Target: a mean nearest-neighbour distance of 2.760 Å for Cd5Te3Se2 (I-4m2), within 0.004 Å. The pressure is varied in PET-OMat-S runs with UPET. Settings are limited to 0, 1, 2, 3 and 4 GPa.

Starting at 0 GPa gives 2.784 Å.
Pressure usually brings the atoms closer together. With the current value too high, the next setting is 2 GPa, which yields 2.741 Å.
The linear estimate from the last two runs is about 1.1 GPa, so the next run is at 1 GPa, the nearest setting: 2.761 Å.
That is close enough to the target of 2.760 Å, and the search stops after three runs.